To find the thickness of a film with (111) faces at which the band gap of K2S (antifluorite) comes to 2.013 eV (within 0.010 eV), I did a series of PBE calculations with VASP 6.6.1. Keep in mind that the calculations can only be done at 4.3, 8.6, 12.9 and 17.2 Å.

At 4.3 Å, the first result was 1.839 eV. Because the starting run was at the edge of the settings and fell short, the candidates narrowed to one side. Running 12.9 Å gave 2.054 eV. The results at 4.3 Å and 12.9 Å bracket the target, so 8.6 Å came next. That gave 2.009 eV. Since that falls inside the tolerance, no further runs were needed. In total it took three runs.